We want the biaxial strain in the (0001) plane at which GaInP2 (P3m1) has a density of 4.440 g/cm³, with a tolerance of 0.010 g/cm³. Each run is a PBEsol calculation in VASP. Runs can be done at -1.5, -0.75, 0, +0.75 and +1.5 %, and at no other setting.

Run 1 is at 0 % and gives 4.511 g/cm³.

At this point the result is too high. It is known that stretching a crystal usually lowers its density. Applying this, the next setting is +0.75 %, and the run gives 4.460 g/cm³.

The direction was right, but the step was too small. A run at +1.5 %, further in the same direction, gives 4.409 g/cm³.

Here the search stops without success. The closest result is 4.460 g/cm³, from +0.75 %. It is one of two neighbouring settings, +0.75 % and +1.5 %, whose results lie on either side of the target of 4.440 g/cm³. Neither is within the tolerance. A straight line between these two results meets the target at about +1.04 %.

The table below lists all runs described above, in the order in which they were made.

```
strain (%)  density (g/cm³)
0                     4.511
0.75                  4.460
1.5                   4.409
```